# Finding the biaxial strain in the (100) plane that gives ScGaInN3 (Cm) the wanted density

I wanted to find the biaxial strain in the (100) plane at which ScGaInN3 (Cm) had a density of 5.616 g/cm³, to within 0.009 g/cm³, and ran PET-OMAD-S calculations in UPET to find it. The calculations could only be run at -1.6, -0.8, 0, +0.8 and +1.6 %.

Starting at 0 %, I got 5.518 g/cm³. The result so far was too low, and stretching a crystal usually lowers its density. That pointed to −1.6 % as the next setting, which gave 5.612 g/cm³. Since that was close enough to 5.616 g/cm³, no further runs were needed.